# Matching a wanted product of resistivity and mean free path within crystals of space group I4/mmm

Here 11 crystals of space group I4/mmm are checked one at a time for a product of resistivity and mean free path of 13.6 ×10⁻¹⁶ Ω m², to within 0.3 ×10⁻¹⁶ Ω m², using PBEsol in VASP 6.6.1. Here is the volume per atom of each candidate, from earlier calculations.

| candidate | volume per atom (Å³) |
|---|---|
| ZrTi2Si2 | 16.292 |
| Ta3Cu2 | 15.331 |
| ZrRu2Si2 | 15.323 |
| Ti2VCN2 | 9.153 |
| LaFe2P2 | 15.284 |
| TiNb2N3 | 10.128 |
| YNi2P2 | 13.642 |
| Ta2NbC3 | 10.983 |
| Hf2Cu | 18.012 |
| AgAu3 | 16.863 |
| TlNi2Se2 | 19.077 |

In earlier results for crystals of space group I4/mmm, the product of resistivity and mean free path was mostly larger where the volume per atom was larger. This helps decide which candidate to try. The search opens with Hf2Cu, whose product of resistivity and mean free path is 16.9 ×10⁻¹⁶ Ω m². The result is too high. We move to LaFe2P2, whose volume per atom is smaller at 15.284 Å³, and get 11.3 ×10⁻¹⁶ Ω m². Drawing a straight line through the last two results, the target should lie near a volume per atom of 16.404 Å³. The closest remaining candidate is ZrTi2Si2 (16.292 Å³), which gave 13.6 ×10⁻¹⁶ Ω m². Found it after three runs. The search ends.